Exercise: at which pressure does the mean nearest-neighbour distance of Bi2Te2S (R3m) reach 2.9522 Å, within 0.0020 Å? We answer this with calculations using PBE+D3(BJ) in Quantum ESPRESSO 7.5. Only the following settings can be computed: 0, 1.5, 3 and 4.5 GPa.

Start with 3 GPa. The calculation returns 2.9361 Å. The value so far is too low. We know that pressure usually brings the atoms closer together. So the next setting is 0 GPa, on the side this points to. It gives 2.9694 Å.

A linear estimate from the last two runs gives about 1.5 GPa. The nearest available setting is 1.5 GPa. There we get 2.9519 Å. This is within the tolerance, so the search ends.